## Finding the biaxial strain in the (100) plane that gives AlGaIn2O6 (Cm) a chosen band gap

In this search, the setting that changes is the biaxial strain in the (100) plane, and the goal is a band gap of 1.40 eV for AlGaIn2O6 (Cm), within 0.02 eV. All runs use WC in SIESTA 5.4.2. The crystal structures used here had been relaxed beforehand with a different method, PBEsol. The calculations can only be carried out at a fixed set of settings, namely 0, +1.5, +3 and +4.5 %.

At 0 %, the starting point, the result is 1.71 eV. The first run already used a setting at one end of the available range, and its result came out too high. That leaves only settings on one side to try, so the next run uses +3 %. It gives 1.57 eV. The result has moved toward the target but has not reached it, so we continue to +4.5 % and get 1.41 eV. This result is within the tolerance, which brings the search to an end.